The aim is to find the pressure at which Ge5Sn3 (Pm) has a density of 5.654 g/cm³, within 0.009 g/cm³. The runs use r2SCAN in the unnamed plane-wave code. Runs can be made at 0, 0.5, 1 and 2 GPa only.

The first run, at 0 GPa, gives 5.473 g/cm³.

The last result was too low. In general, pressure raises the density. This led to 1 GPa as the next setting, with a result of 5.566 g/cm³.

The last two runs define a straight line. It meets the target at about 1.95 GPa. The next run is at 2 GPa, the nearest setting. The result is 5.654 g/cm³.

The value is within the tolerance of the target, so the search stopped.